**Candidates among crystals that contain indium for a wanted minimum direct gap**

I looked for a minimum direct gap of 0.549 eV, within 0.070 eV, among 9 crystals that contain indium. Each candidate was calculated in turn, using PW91 in SIESTA 5.4.2. All crystal structures come from an earlier relaxation with PBE. Here are the candidates with their known mean atomic masses:

| candidate | structure | mean atomic mass (u) |
|---|---|---|
| AlInO3 | Cm | 38.0 |
| Al5In2BN8 | P3m1 | 30.5 |
| Sc2AlInO6 | R3 | 32.8 |
| YScInN3 | Imm2 | 48.5 |
| In2Cd3GeO8 | Cm | 54.8 |
| ScAlInN3 | P3m1 | 38.1 |
| ScInN2 | Pmmn | 46.9 |
| Al2InN3 | Cmc2_1 | 35.1 |
| Ga2InN3 | Cmc2_1 | 49.4 |

I chose by mean atomic mass. In earlier results for crystals that contain indium, crystals with a higher mean atomic mass mostly have a smaller minimum direct gap.

Sc2AlInO6 came first, with a result of 3.644 eV.

The result was above the target. So I went to a higher mean atomic mass and chose In2Cd3GeO8 (54.8 u). That gave 0.442 eV.

The value was too low, so the next candidate needed a lower mean atomic mass. Ga2InN3 has 49.4 u. Its result was 0.924 eV.

The search came up empty after three runs. For a target of 0.549 eV, the results and the search rule say the mean atomic mass should lie between 49.4 u and 54.8 u. No untried candidate does. In2Cd3GeO8 was the closest, at 0.442 eV.